Screening of crystals that contain aluminium for a target minimum direct gap

Calculations with PBEsol in CP2K are used to find, among 8 crystals that contain aluminium, a crystal whose minimum direct gap equals 1.70 eV to within 0.09 eV. Only one candidate is calculated at a time. Prior to these calculations, all structures had been relaxed with r2SCAN. For all candidates, the mean atomic mass is available beforehand. The values are listed below.

```
candidate    structure  mean atomic mass (u)
AlGaIn3P5          R3m                  59.6
AlAs          wurtzite                  51.0
AlAgSeS     I2_12_12_1                  61.5
AlIn5N6             R3                  57.1
ScAlIn2O6           R3                  39.8
BaZrAl2O6        I-42m                  37.9
Lu2ScAlO6         C2/m                  51.8
CsAlBr2Cl2         R3m                  65.1
```

In earlier results for crystals that contain aluminium, the mean atomic mass and the minimum direct gap mostly change in opposite directions. This relation, limited to crystals that contain aluminium, served as a guide in the search.

The first candidate is AlIn5N6, for which a minimum direct gap of 0.24 eV is obtained. As the value falls short of the target, a candidate with a lower mean atomic mass is chosen, namely ScAlIn2O6 (39.8 u), which yields 2.49 eV. Since the value is too high, the search moves to a higher mean atomic mass. For AlAs, with 51.0 u, 1.72 eV is obtained. This crystal is thus the one sought, and no further candidates were calculated. In total, three runs were made.